My aim in this section is to find the biaxial strain in the (001) plane at which CuAg2Sn (Pmn2_1) attains a density of 9.877 g/cm³, to within 0.004 g/cm³. The calculations were done with PBEsol, using the unnamed code. Calculations are available only at the following settings: -1.5, -1, -0.5 and 0 %.

The run at 0 %, with which I began, gives 9.847 g/cm³.

The search has so far produced a value that is too low. As stretching a crystal usually lowers its density, the setting to try next is -0.5 %. Its result is 9.880 g/cm³.

That is close enough to 9.877 g/cm³, and the search is complete.

If I interpolate between the runs, the value 9.877 g/cm³ itself corresponds to about -0.455 %.